This entry searches 10 crystals of space group C2/m that contain bromine for one with a formation energy of -1.269 eV/atom, within 0.040 eV/atom. Each candidate is calculated in turn with MACE-MPA-0 in MACE.

The volume per atom of each candidate comes from earlier calculations and is collected in the following table.

| candidate | volume per atom (Å³) |
|---|---|
| Bi4PBrO4 | 20.47 |
| NaAg4Br5 | 25.57 |
| Bi4AsBrO4 | 20.01 |
| CdBiS2Br | 26.33 |
| LiAg3Br4 | 24.34 |
| Cs4NbBiBr4Cl8 | 40.62 |
| Bi4SbBrO4 | 20.51 |
| Li2AgBr3 | 22.74 |
| Li12I2BrCl9 | 19.26 |
| Li12IBr2Cl9 | 18.73 |

Earlier results for crystals of space group C2/m that contain bromine show that those with a larger volume per atom mostly have a higher formation energy, which helps guide the choice.

A first calculation for CdBiS2Br yields a formation energy of -0.628 eV/atom. To bring the value down, a crystal with a smaller volume per atom is needed. Li12I2BrCl9, with a volume per atom of 19.26 Å³, gives -1.763 eV/atom. Drawing a straight line through the two latest results, the target should lie near a volume per atom of 22.34 Å³. The closest remaining candidate is Li2AgBr3 (22.74 Å³), which yields -1.248 eV/atom. So this is the crystal in question, and the search stops after three runs.